Finding a match for a given formation energy in crystals of three elements

There are 11 crystals of three elements. We need one with a formation energy of −1.04 eV/atom within 0.07 eV/atom. Each candidate is run separately with PBE in VASP 6.6.1. The candidates and their mean nearest-neighbour distance, as found in earlier calculations, are as follows.

```
candidate,mean nearest-neighbour distance (Å)
K3S2O (P3),2.29
Mg6InSn (P4/mmm),3.17
ZnSeO4 (F-43m),1.91
CoPt2Si6 (I4/mmm),2.42
Ti2CuAg (P4mm),2.70
Al5BN6 (R32),1.74
Cu5AgSn2 (Pmm2),2.68
ZrSi3Ge4 (P3m1),2.45
SiPbO4 (C222_1),1.79
HfMoO5 (I4mm),1.87
HfTi4N5 (Immm),2.13
```

For crystals of three elements, earlier results show a trend: those with a larger mean nearest-neighbour distance mostly have a higher formation energy. The search uses this.

Run 1 is ZrSi3Ge4. The formation energy comes out at 0.15 eV/atom. Above target. Next candidate: HfMoO5, whose mean nearest-neighbour distance is smaller at 1.87 Å. Result: −2.51 eV/atom. The last two results, on a straight line, point to a mean nearest-neighbour distance of about 2.19 Å. HfTi4N5 (2.13 Å) is nearest and gives −1.73 eV/atom. Linear estimate from the last two results: mean nearest-neighbour distance near 2.36 Å. Closest remaining candidate: CoPt2Si6, at 2.42 Å. Result: −0.45 eV/atom. By a straight line through the last two results, the target lies near 2.29 Å in mean nearest-neighbour distance. K3S2O is closest at 2.29 Å. It gives −1.02 eV/atom. This is the crystal that was looked for. The search ends after five runs.